The density of Zr6CN5 (C2/m) should come to 7.077 g/cm³ (tolerance 0.009 g/cm³). The biaxial strain in the (010) plane is varied, and each setting is calculated with PET-MAD-S 1.6 in UPET 0.3.1. Runs can be done only at 0, +0.5, +1 and +1.5 %.

At +1.5 % the result is 6.899 g/cm³.

Current value too low. As stretching a crystal usually lowers its density, +1 % is the setting to try now. It gives 6.955 g/cm³.

A straight line through the last two runs reaches the target at about -0.09 %. The nearest available setting is 0 %, which gives 7.075 g/cm³.

This meets the target of 7.077 g/cm³. Search ends.